## A search among crystals of three elements for a chosen transverse speed of sound

Among 13 crystals of three elements, we look for a transverse speed of sound of 5.479 km/s, within 0.200 km/s. Calculations with PET-OMAD-S+D3(BJ) in UPET test the candidates one after another. The mean atomic mass of each candidate is already known:

```
candidate  structure  mean atomic mass (u)
Si7SnC8           Pm                    26
Mg3Te2Se        P3m1                    68
Zn3Te2Se        P3m1                    88
Zn6Se5S           Cm                    68
Cd2SeS         P-4m2                    84
TaNb3P4           Cc                    73
Hf3Si3N8         P-6                    52
In2AsP         P-4m2                    84
ZnCd3Se4          Cm                    90
Sc5In3N8        P3m1                    43
Sc6GaN7         R-3m                    31
Al4GaP5         Imm2                    33
InPS4            I-4                    46
```

The choice is guided by earlier results. In crystals of three elements, a higher mean atomic mass mostly comes with a lower transverse speed of sound.

The first candidate is Cd2SeS. Its transverse speed of sound comes out at 1.601 km/s. The value is below the target. Next is Si7SnC8, with a lower mean atomic mass of 26 u. It gives 6.234 km/s. Next comes a linear estimate: a mean atomic mass of about 35 u. That points to Al4GaP5, whose mean atomic mass is 33 u. It gives 3.930 km/s. Linear estimate: mean atomic mass near 28 u. Of the remaining crystals, Sc6GaN7 is closest (31 u). The calculation gives 5.458 km/s. The result matches 5.479 km/s within the tolerance. The search among the crystals stops here.